# Screening crystals that contain nitrogen for a target longitudinal speed of sound

Which of 11 crystals that contain nitrogen reaches a longitudinal speed of sound of 6.0 km/s, within 0.1 km/s? We compute candidates one by one using PBEsol in VASP 6.6.1.

Earlier calculations give the volume per atom for each candidate, listed in the table below.

```
candidate  structure  volume per atom (Å³)
SiGe5N8          I-4                10.986
Ca2ZnN2       I4/mmm                15.705
Hf3VN4         Pm-3m                10.830
SrTaNO2         P4mm                13.294
ZnGeN2          R-3m                 9.508
GaIn3N4        P-4m2                14.389
Sc2AlInN4         Cm                10.856
ScInN2           R3m                14.833
InAlN2         I-42d                12.709
Hf5GeN8           Pm                15.012
GaInBN3         Imm2                10.425
```

For crystals that contain nitrogen, earlier results link a larger volume per atom to a lower longitudinal speed of sound in most cases. That guides which candidate comes next. First candidate: ZnGeN2. Its longitudinal speed of sound comes out at 7.0 km/s. The result lies above the target. Next is SiGe5N8, whose volume per atom is larger (10.986 Å³), and it yields 8.0 km/s. The result for SiGe5N8 moves away from the target, against the rule of thumb. So the volume per atom is not all that counts, and we continue. Since the value is too high, we try Hf5GeN8, which has a larger volume per atom (15.012 Å³). Result: 4.8 km/s. We fit a straight line to the last two results and find a volume per atom of about 13.502 Å³. Among the rest, SrTaNO2 (13.294 Å³) is nearest. It gives 6.0 km/s. That matches 6.0 km/s, and the search ends with this crystal after four runs.